Here we search for one setting. What share of Cs replaced by Tl brings the density of CsPbBr3 (Pnma) to 5.5 g/cm³? We accept any result within 0.1 g/cm³. The runs use Quantum ESPRESSO with PBE. The answer must come from the settings we can actually run. Those are 0, 25, 50, 75 and 100 %, and only those.

First try: 50 %. This gives 5.3 g/cm³. We are too low, and one point says nothing about the slope. Next we run at 0 %, and get 4.8 g/cm³. A linear estimate from the last two runs puts the target near 70 %. We take the closest setting we have, 75 %. The result is 5.5 g/cm³. That is within the tolerance, so the search ends.